The aim is to find the strain along [010] under uniaxial stress at which KZr2BiO6 (Pmm2) has a band gap of 3.23 eV to within 0.01 eV. Each run is a PBE calculation in VASP 6.6.1. Only 0, +1.2, +2.4 and +3.6 % can be used as settings for the runs.

We start at 0 % and obtain 3.28 eV. Too high a value from the first run, made at the outermost setting, leaves one side to search. Running +1.2 % next yields 3.23 eV. With the result this close to 3.23 eV, within the tolerance, no further runs are needed. The search took two runs.